# Dependence of the lattice parameter c of ZnTe (wurtzite) on the pressure

At what pressure does the lattice parameter c of ZnTe (wurtzite) come to 6.79 Å, within 0.01 Å? To find out, calculations were run with LDA in GPAW 26.7.0. Calculations are available only at the settings 0, 2, 4 and 6 GPa.

A first calculation at 0 GPa gives a value of 6.94 Å. At this stage the value was too high. It is known that pressure usually shortens the lattice parameters. The search therefore turned to 4 GPa, and the result was 6.81 Å.

Since the previous step was in the right direction but too short, the search goes further, to 6 GPa, where the result is 6.75 Å. The search ends without a suitable setting. The target of 6.79 Å falls between the results for the neighbouring settings 4 GPa and 6 GPa, yet both lie outside the tolerance. The nearest result is that of 4 GPa, at 6.81 Å, and linear interpolation places the target at about 4.7 GPa.

For reference, the runs described above are given below in the order in which they were made.

| pressure (GPa) | c (Å) |
|---|---|
| 0 | 6.94 |
| 4 | 6.81 |
| 6 | 6.75 |